**Control of mean nearest-neighbour distance in MgZnO2 (Pmn2_1) by biaxial strain in the (001) plane**

This section searches for the biaxial strain in the (001) plane that gives MgZnO2 (Pmn2_1) a mean nearest-neighbour distance of 1.9914 Å, with a tolerance of 0.0010 Å. All runs use PBE, as implemented in SIESTA. The available settings are limited to -0.8, 0, +0.8 and +1.6 %.

A first calculation at 0 % gives 1.9955 Å. The value so far is too high. Since stretching a crystal usually moves its atoms apart, the next setting is -0.8 %, which gives 1.9882 Å. No setting meets the target. The target lies between the results for the neighbouring settings -0.8 % and 0 %, but neither is within the tolerance. The closest is -0.8 %, with 1.9882 Å. Linear interpolation between the two results reaches 1.9914 Å at about -0.45 %.